**A worked search: the basal-plane Drude plasma energy of crystals that contain ruthenium**

In this example we had 14 crystals that contain ruthenium and wanted to find one with a basal-plane Drude plasma energy of 6.24 eV, within 0.20 eV. We calculated the basal-plane Drude plasma energy with PBEsol in the unnamed code, one candidate at a time. Before starting, we collected the Fermi velocity of every candidate from earlier calculations, as shown in the following table.

```
candidate          mean Fermi velocity (×10⁵ m/s)
Nb2Ru (I4/mmm)                                4.1
RhRu3 (P-6m2)                                 5.5
AlRhRuMo (P4mm)                               5.0
Cu2AgRu (P3m1)                                4.2
NbRuMo2 (P4/mmm)                              3.8
TiIrRuGe (P4mm)                               2.6
RhRu (P4/nmm)                                 5.5
Cu2Ru (CdI2 type)                             4.3
Ru2Mo (I4/mmm)                                4.4
Ti2AlRu (P4/mmm)                              2.2
NbRu2 (I4/mmm)                                4.3
AgRu (R-3m)                                   3.7
AlRu (P3m1)                                   3.6
TiCuRuW (P4mm)                                3.7
```

From earlier results we knew that, for crystals that contain ruthenium, the basal-plane Drude plasma energy mostly rose with the Fermi velocity. So when we needed a higher basal-plane Drude plasma energy, we looked at candidates with a higher Fermi velocity.

1. We started with RhRu. Its basal-plane Drude plasma energy was 9.42 eV.
2. This was too high, so next we chose a crystal with a lower Fermi velocity: NbRuMo2, whose Fermi velocity is 3.8 ×10⁵ m/s. It gave 5.67 eV.
3. Using a linear estimate from the last two results, we expected the target at a Fermi velocity of about 4.1 ×10⁵ m/s. Among the remaining candidates, Nb2Ru was nearest, at 4.1 ×10⁵ m/s. It gave 6.05 eV.

This was the crystal we had been looking for, so the search stopped here.